The goal was to find, among 14 crystals that contain silver, a crystal with a volume per atom of 11.96 Å³, give or take 0.60 Å³. Candidates were calculated one by one with PBE in SIESTA 5.4.2. The mean atomic mass was already known for every candidate, as the table below lists.

```
candidate,structure,mean atomic mass (u)
CoCu4Ag,Pm,70.16
YAgSi,P-62m,74.95
Ag3AsSe3,R3c,90.78
InAgAu2Sn2,Immm,142.34
AlNi2Ag,F-43m,63.06
Ta2CuAgO6,R32,62.93
LaAgSb2,P4/nmm,122.58
NiAgO2,P6_3/mmc,49.64
Cu2AgPt,I-4m2,107.51
CdAg2,cubic Laves,109.38
NbAg3S4,P-43m,68.09
AlNiCuAg,F-43m,64.27
Mg2ZnAg3,R-3m,72.93
AlAg,I4_1/amd,67.43
```

Earlier results for crystals that contain silver showed that those with a higher mean atomic mass mostly had a larger volume per atom, and this guided the choice.

The search began with CdAg2, which gave 20.28 Å³. That was too high, so the next candidate had a lower mean atomic mass: CoCu4Ag, with 70.16 u. It gave 12.79 Å³. A linear estimate from the last two results pointed to a mean atomic mass of roughly 65.81 u. The closest candidate left was AlNiCuAg (64.27 u), which gave 13.72 Å³. The value for AlNiCuAg ended up further from the target, so the mean atomic mass evidently did not settle everything. The search proceeded. With the result too high, the next pick was NiAgO2, whose mean atomic mass was lower at 49.64 u. It gave 11.69 Å³. That was close enough to 11.96 Å³, so this crystal was the one the search had been looking for. It took four runs.